### Finding the right strain along [0001] under uniaxial stress for the density of states near the Fermi level of YSc (WC type)

We looked for the strain along [0001] under uniaxial stress that brings the density of states near the Fermi level of YSc (WC type) to 1.98 states/eV per atom, with a tolerance of 0.01 states/eV per atom, using PBEsol in GPAW 26.7.0. Our choice was restricted to the settings we could actually run, which were -0.75, 0, +0.75 and +1.5 %.

At 0 %, the result is 1.90 states/eV per atom. This is lower than we want, and we need a second point to see which way to go. At +0.75 % we get 1.94 states/eV per atom. Following a straight line through the two latest points, the target should be at roughly +1.50 %. At +1.5 %, the closest setting available, we get 1.98 states/eV per atom. This is close enough to 1.98 states/eV per atom, and we are done after three runs.